## Setting the maximum zone-centre phonon frequency without LO shift of Si5Ge3 (P-43m) by adjusting the strain along [110] under uniaxial stress

We look for the strain along [110] under uniaxial stress that brings the maximum zone-centre phonon frequency without LO shift of Si5Ge3 (P-43m) to 473.2 cm⁻¹, allowing a deviation of 0.5 cm⁻¹. Each run uses PBEsol in GPAW. Calculations can only be carried out at the following settings: -2.25, -1.5, -0.75 and 0 %.

We start at -0.75 %. The result is 469.6 cm⁻¹.

The value lies below the target, but from one run we cannot tell which way to move. A run at -1.5 % gives 473.3 cm⁻¹. This meets the target of 473.2 cm⁻¹ within the tolerance, and the search ends.